We search 11 films that contain hafnium for an ionisation energy of 7.4 eV, allowing a tolerance of 0.1 eV. Each candidate is treated individually with the unnamed code at the PBEsol level.

For each candidate, the band gap has been determined in earlier calculations. These values are collected below.

| candidate | crystal structure | film | band gap (eV) |
|---|---|---|---|
| HfSiC2(11-20) | R3m | 6.6 Å | 0.831 |
| SrHfO3(100) | Pnma | 8.7 Å | 3.636 |
| HfVO4(100) | P2_1 | 4.8 Å | 0.234 |
| La2MgHfO6(11-20) | R-3 | 11.4 Å | 3.840 |
| HfCu2Se3(110) | C2/m | 7.5 Å | 1.029 |
| K4HfCS6(010) | Imm2 | 11.3 Å | 1.726 |
| HfSiO4(010) | Cmmm | 9.8 Å | 1.010 |
| ScHfTaO6(100) | P4_2nm | 9.6 Å | 3.653 |
| HfTiO4(001) | P2/c | 10.1 Å | 2.240 |
| Sr2HfSiO6(110) | Fm-3m | 10.9 Å | 1.433 |
| HfNF(110) | half-Heusler | 5.4 Å | 2.752 |

Within films that contain hafnium, a larger band gap has mostly been found together with a higher ionisation energy in previous results, and this observation informs which candidate is examined next. The search starts with ScHfTaO6(100), which gives 7.8 eV. The value lies above the target. The next candidate, HfNF(110), has a smaller band gap of 2.752 eV and gives 5.0 eV. A linear estimate from the two most recent results suggests a band gap of approximately 3.524 eV. The nearest remaining candidate is SrHfO3(100), with 3.636 eV, which yields 5.9 eV. Based on the results obtained so far and the rule guiding the search, the desired crystal would be expected to have a band gap between 3.636 eV and 3.653 eV. None of the remaining candidates falls within this interval, so the search concludes without a match after three runs. The closest result was that of ScHfTaO6(100), at 7.8 eV.